### Tuning the volume per atom of WSeS (P-6m2) by biaxial strain in the (0001) plane

Question: at which biaxial strain in the (0001) plane does the volume per atom of WSeS (P-6m2) reach 19.78 Å³, within 0.04 Å³? Answered by calculations with PET-MAD-S 1.6+D3(BJ) in UPET 0.3.1. The admissible settings are 0, +0.8, +1.6 and +2.4 %, and no others.

At +0.8 %, the first run gives 19.51 Å³.

It is known that stretching a crystal usually gives it more volume. With the value too low, the search moves to +1.6 %, which gives 19.77 Å³. This is within the tolerance, and the search ends.